At which biaxial strain in its plane does the electron affinity of NbReWS6 (single layer) come to 4.43 eV, within 0.02 eV? Calculations with HSE06@PBE in GPAW 26.7.0 answer this. All structures were first relaxed with r2SCAN, and these relaxed structures were used here. The data set covers 0, +1.2, +2.4 and +3.6 % and no intermediate settings.

The search opens with a run at +3.6 %, which gives 4.60 eV. A first run at the edge of the range gave a value that was too high. Because settings remain on one side only, +1.2 % is tried next. It gives 4.25 eV.

Following a straight line through the last two points, the target should be reached near +2.4 %. At +2.4 %, the closest available setting, the result is 4.43 eV. Since this lies within the tolerance of the target, no further runs are needed.